Crystals of four elements: search for a given band gap

We searched 11 crystals of four elements for one with a band gap of 1.86 eV (within 0.20 eV). Candidates were calculated one after another with HSEsol in VASP. The structures used here had been relaxed beforehand with r2SCAN. The candidates and their already known mean atomic masses were as follows.

| candidate | structure | mean atomic mass (u) |
|---|---|---|
| Ba6AsPN2 | Fm-3m | 96 |
| HfGeSn4N8 | Pm | 60 |
| Cd2SnPb2S5 | R3m | 92 |
| Mg4SiGeO8 | P3m1 | 23 |
| Ga2InSb2As | I-4m2 | 95 |
| MnCu2GeS4 | Pmn2_1 | 48 |
| MgZn2SeS2 | P3m1 | 50 |
| La2SiGeO7 | Cm | 45 |
| Rb2KAlF6 | Fm-3m | 35 |
| CdCu2SnO4 | C2/m | 53 |
| Ga2In2AsP3 | Cm | 67 |

For crystals of four elements, earlier results indicated that the band gap is mostly smaller where the mean atomic mass is higher. The choice was guided by this.

For CdCu2SnO4, the first candidate, the result was 1.42 eV.

Too low. The next candidate, MnCu2GeS4, had a lower mean atomic mass of 48 u and came out at 1.77 eV.

That matched the target of 1.86 eV, and no further crystals were checked.